The question is at which share of Ca replaced by Mg the Young's modulus of CaS (rock salt) reaches 134.2 GPa, within 2.0 GPa. I answered it with PBEsol calculations in VASP 6.6.1. Calculations can only be done at 0, 25, 50, 75 and 100 %.

I started at 25 %, which gives 106.2 GPa. The value is below the target. With a single point the direction is unknown, so I tried 75 % next, which gives 120.8 GPa.

The direction was right, but the step was too small. Going further to 100 % gives 134.3 GPa. That meets the target within the tolerance, and the search ends there. Between the calculated points, 134.2 GPa would be hit at about 99.8 %.